For Cs2Te3 (Cmc2_1), we look for the strain along [100] under uniaxial stress that gives a minimum direct gap of 0.955 eV within 0.005 eV, using r2SCAN calculations in VASP. The setup permits runs at -2, -1, 0, +1 and +2 %. No intermediate or further settings enter the calculation.

At 0 %, the first calculation yields 0.901 eV. Too low. A single run gives no direction, so we add a run at −1 %, which yields 0.928 eV. From a linear estimate through the last two points, the target lies at about −2.0 %. At the nearest setting, −2 %, we find 0.955 eV. At −2 % the value is 0.955 eV, close enough to 0.955 eV. The search takes three runs.